### Selecting among crystals that contain lanthanum by formation energy

Among 11 crystals that contain lanthanum, the task is to find one with a formation energy of -1.1587 eV/atom, within 0.1000 eV/atom. The formation energy is calculated with PBEsol in Quantum ESPRESSO 7.5, one candidate at a time. The table below lists the volume per atom of every candidate, taken from earlier calculations.

| candidate | volume per atom (Å³) |
|---|---|
| LaAl6 (P4/nbm) | 20.171 |
| LaYIn2O6 (P3m1) | 13.344 |
| SrLa (R-3m) | 41.052 |
| Ba2LaPO6 (Fm-3m) | 13.725 |
| La3Zn (Cu3Au type) | 28.644 |
| LaCdPO (R-3m) | 19.760 |
| Ba2LaRuO6 (R-3) | 15.406 |
| La2ZrZnO6 (Fm-3m) | 13.030 |
| CsLaTiNbO6 (F-43m) | 12.861 |
| LaScO3 (C2/m) | 15.963 |
| KLaTi2O6 (Fm-3m) | 11.689 |

The selection is guided by a trend seen in earlier results for crystals that contain lanthanum: a larger volume per atom mostly comes with a higher formation energy.

The first candidate is Ba2LaRuO6, and its formation energy comes out at -2.4631 eV/atom.

The result is below the target. We therefore move to a crystal with a larger volume per atom, namely LaAl6 (20.171 Å³), which gives -0.2025 eV/atom.

A straight line through the last two results puts the target at a volume per atom of about 18.155 Å³. Of the candidates left, LaCdPO comes nearest, at 19.760 Å³, and it gives -1.8235 eV/atom.

Summary of the search: no match was found. The volume per atom of the wanted crystal is expected to lie between 19.760 Å³ and 20.171 Å³, based on the values obtained so far and the selection rule. The untried candidates all fall outside this range. The closest computed value is -1.8235 eV/atom, for LaCdPO.